### Setting the lattice parameter c of GaInAg2S4 (I-4) through the choice of pressure

Calculations with PBE in VASP determine at which pressure the lattice parameter c of GaInAg2S4 (I-4) reaches 10.80 Å within 0.01 Å. Computations were restricted to 0, 1, 2 and 4 GPa.

The first run, at 2 GPa, gives 10.93 Å.

The current value is too high, and pressure usually shortens the lattice parameters. Accordingly, 4 GPa is tried next and yields 10.80 Å. The result matches the target of 10.80 Å within tolerance, and no further runs are needed.